Among 8 crystals that contain arsenic, I look for a band gap of 1.2 eV within 0.1 eV. Each candidate is calculated in turn with HSE06+D3(BJ) in VASP 6.6.1. The structures used here had been relaxed beforehand with r2SCAN+D3(BJ), a different method. Each candidate's mean atomic mass is known in advance, as listed in the following table.

| candidate | structure | mean atomic mass (u) |
|---|---|---|
| Sb2AsTe2 | C2/m | 115 |
| As2S3 | Pnma | 49 |
| As2Se3 | Pnma | 77 |
| As2Te3 | Pnma | 107 |
| InBAsN | Amm2 | 54 |
| AlBAsN | Amm2 | 32 |
| GaBAsN | Amm2 | 42 |
| As2S3 | P2_1/c | 49 |

Since earlier results for crystals that contain arsenic mostly pair a higher mean atomic mass with a smaller band gap, I use the mean atomic mass to pick which candidate to try.

For the first candidate, As2S3 (P2_1/c), the calculation gives 2.7 eV. Since the value is too high, the next candidate should have a higher mean atomic mass. I take As2Te3 (107 u), which yields 0.5 eV. Since the value is too low, the next candidate should have a lower mean atomic mass. I take As2Se3 (77 u), which yields 1.3 eV. I therefore take this crystal as the one I was looking for, since its result meets the target within the tolerance. In total I made three runs.